For InP (zinc blende), we seek the share of P replaced by Sb at which the mean nearest-neighbour distance comes to 2.6126 Å within 0.0100 Å, using MACE-MPA-0 calculations in MACE. Calculations are available only at 0, 25, 50, 75 and 100 %, so the answer must be chosen from these settings.

Starting at 50 % gives 2.6809 Å. The value is above the target. As a single point gives no direction, the next run is at 25 %, which yields 2.6371 Å. A straight line through the last two runs reaches the target near 11 %. The nearest available setting, 0 %, gives 2.5891 Å. The target of 2.6126 Å falls between the results for the neighbouring settings 0 % and 25 %, yet both miss it by more than the tolerance. The nearest result is 2.5891 Å for 0 %. Linear interpolation places the target at about 12 %.

The table that follows gives each run in turn, from first to last.

\begin{tabular}{lr}
\hline
share replaced (\%) & mean nearest-neighbour distance (Å) \\
\hline
50 & 2.6809 \\
25 & 2.6371 \\
0 & 2.5891 \\
\hline
\end{tabular}